# On the choice of pressure for a specified band gap in LiCl (rock salt)

This section determines, by calculation with PW91 in PySCF 2.15.1, the pressure that gives LiCl (rock salt) a band gap of 7.27 eV to within 0.03 eV. The structures used here are those obtained earlier by relaxation with r2SCAN. At settings other than 0, 3, 6 and 12 GPa, no runs could be done.

The calculation at 0 GPa serves as a starting point and gives 6.38 eV. The first run was made at one end of the available range of settings, and its value was too low. Only settings on one side therefore remain, and the next run, at 6 GPa, gives 7.21 eV. Since the result moved toward the target without reaching it, the next run is made further on, at 12 GPa. It yields 7.35 eV. Between the adjacent settings 6 GPa and 12 GPa the result passes the target of 7.27 eV without either value lying within the tolerance. The nearest result is that of 6 GPa, 7.21 eV. Interpolating linearly, the target would be reached at about 8.6 GPa.